# Zirconium vacancies screened for a target defect formation energy

The question addressed here is which of 10 zirconium vacancies reaches a defect formation energy of 15.5 eV, with a tolerance of 0.5 eV. It is answered by calculating the defect formation energy with PBE in VASP, candidate by candidate. The outward shift of the neighbours of each candidate is known from earlier calculations and is listed below.

| candidate | crystal structure | defect | mean outward shift of neighbours (Å) |
|---|---|---|---|
| Zr4Al3 | P6/mmm | Zr vacancy (8-fold site), cell of 27 atoms | -0.079 |
| ZrTiNbN3 | Imm2 | Zr vacancy, cell of 29 atoms | 0.027 |
| ZrTa2Si6 | C222 | Zr vacancy, cell of 35 atoms | -0.108 |
| ZrHfCN | R3m | Zr vacancy, cell of 27 atoms | 0.110 |
| Zr4MoC5 | R-3m | Zr vacancy (site 1 of 2), cell of 29 atoms | 0.084 |
| Li2ZrTeO6 | R3 | Zr vacancy, cell of 39 atoms | 0.086 |
| ZrO2 | fluorite | Zr vacancy, cell of 23 atoms | 0.118 |
| ZrTaC2 | P4/mmm | Zr vacancy, cell of 31 atoms | 0.028 |
| ZrPtSi | Pnma | Zr vacancy, cell of 23 atoms | -0.031 |
| ZrN | I4/mmm | Zr vacancy, −3% biaxial strain in the (001) plane, cell of 31 atoms | 0.042 |

In earlier results for zirconium vacancies, those with a larger outward shift of the neighbours have, for the most part, a higher defect formation energy. The selection of candidates takes this into account.

1. The Zr vacancy in ZrN is taken as the starting candidate, and its defect formation energy is found to be 2.7 eV.
2. With the value too low, the Zr vacancy in ZrO2 is chosen next for its larger outward shift of the neighbours of 0.118 Å. The calculation returns 15.7 eV.

This crystal therefore meets the target of 15.5 eV within the tolerance and is the one sought.